## Screening crystals that contain strontium for a target longitudinal speed of sound

Target: a longitudinal speed of sound of 3.77 km/s within 0.10 km/s, among 12 crystals that contain strontium. Each candidate is calculated in turn with PET-OMat-S in UPET. Each candidate's mean nearest-neighbour distance is already known from earlier calculations:

```
candidate,structure,mean nearest-neighbour distance (Å)
SrAlSn,P-6m2,2.963
SrCa,R-3m,4.088
Ba2Sr2TeSe3,P4mm,3.227
Sr2MnO3,C2/c,2.188
SrFe2PbO6,P4/mmm,2.118
Ba3Sr3V2N6,P-6,2.204
SrTiCuH6,F-43m,1.931
SrGaSi,Pmma,2.712
Ba3SrO4,Pm-3m,2.765
Sr4AlGa3Si4H4,P3m1,2.122
BaSrTaAlO6,F-43m,2.141
Sr2TaFeO6,P4/mmm,2.126
```

In earlier results for crystals that contain strontium, mean nearest-neighbour distances and longitudinal speeds of sound mostly move in opposite directions: a larger mean nearest-neighbour distance usually means a lower longitudinal speed of sound. This guides the choice.

1. Starting with Sr4AlGa3Si4H4: longitudinal speed of sound 5.30 km/s.
2. The result is too high, which points to a larger mean nearest-neighbour distance. The next candidate is therefore SrAlSn, with a mean nearest-neighbour distance of 2.963 Å, and it gives 4.25 km/s.
3. Linear estimate: mean nearest-neighbour distance of about 3.347 Å. Closest remaining candidate Ba2Sr2TeSe3 (3.227 Å) gives 3.70 km/s.

Match found after three runs: this crystal meets 3.77 km/s within tolerance.